To find the share of P replaced by Sb that brings the maximum zone-centre vibration frequency of BP (zinc blende) to 719.4 cm⁻¹ within 9.0 cm⁻¹, a series of PBEsol calculations was run in VASP. Calculations are, however, available only at 0, 25, 50, 75 and 100 %, so the answer must be drawn from these settings alone.

We begin at 25 %, which gives 787.8 cm⁻¹. The result lies above the target, but one run cannot indicate the direction to move. A second run at 75 % gives 666.4 cm⁻¹. A straight line through the last two runs reaches the target at about 53 %. The nearest available setting is 50 %, which gives 723.4 cm⁻¹. The target of 719.4 cm⁻¹ is thereby met to within the tolerance, and the search stops here.